The question considered here is at which pressure the maximum zone-centre phonon frequency without LO shift of ScAlMgO4 (R3m) reaches 740.7 cm⁻¹, to within 2.0 cm⁻¹. It is answered by calculations with PBEsol in VASP 6.6.1. It should be understood that results can be obtained solely at 0, 2, 4 and 8 GPa.

The search begins at 0 GPa, where the value obtained is 718.9 cm⁻¹.
The search began at a setting at the edge of the range, where the value proved too low. This leaves settings on a single side, of which 4 GPa comes next. Its result is 740.2 cm⁻¹.
The result is thus close enough to the target, and the search is complete after two runs.